Target: a mean nearest-neighbour distance of 1.8553 Å within 0.0400 Å, among 12 crystals that contain sulfur. Each candidate is calculated in turn with PBEsol in VASP. Each candidate with its mean atomic mass, known beforehand:

```
candidate,structure,mean atomic mass (u)
Li2CS2O,Cc,17.67
MgGe2SeS2,I4/mmm,52.11
Hg2SeS,Pmc2_1,128.05
Cs4SeS4,P-43m,82.09
La2TiCoS6,Fm-3m,57.70
TiCu4GeS6,Cm,47.25
Ti2NbVS8,Pmmm,41.34
NaHS,Pmc2_1,18.69
Sn2SeS3,R-3m,68.76
Hg8Te3SeS4,Cmm2,137.17
Hg6TeSeS4,P3m1,128.20
Y3GaCdS7,P6_3,56.11
```

The search is guided by earlier results for crystals that contain sulfur: where the mean atomic mass is higher, the mean nearest-neighbour distance is mostly larger as well.

First candidate: Cs4SeS4, 2.8708 Å.

The value is above the target, so the next candidate has a lower mean atomic mass. This is NaHS (18.69 u), which gives 1.8361 Å.

Close enough to 1.8553 Å, so this is the crystal sought.